# Si3Ge4Sn3C2 (Pmm2): biaxial strain in the (100) plane required for a target volume per atom

The biaxial strain in the (100) plane is sought at which Si3Ge4Sn3C2 (Pmm2) has a volume per atom of 20.53 Å³, within 0.05 Å³, using calculations with r2SCAN in VASP. No settings other than -2, -1, 0, +1 and +2 % were accessible to the calculations.

The search starts at +1 %, which gives 20.30 Å³. The value so far is too low. Since stretching a crystal usually gives it more volume, the next setting is +2 %, which gives 20.56 Å³. This meets the target: at +2 % the value is 20.56 Å³, after two runs in all.